At which share of Al replaced by B does the formation energy of Al3Ga3Sb5As (Cm) come to 0.1353 eV/atom? The tolerance is 0.0200 eV/atom. To answer this, I ran LDA calculations in VASP. The set of possible settings is 0, 33.3, 66.7 and 100 %, and no others can be run.

The first run, at 33.3 %, gives -0.0031 eV/atom. This is too low. One result is not enough to tell which way to change the setting. I therefore tried 0 %, which gives -0.1434 eV/atom.

Following a straight line through the last two points, the target lies near 66 %. The next run is therefore at 66.7 %. It gives 0.1433 eV/atom. This value is close enough to 0.1353 eV/atom. No further runs are needed.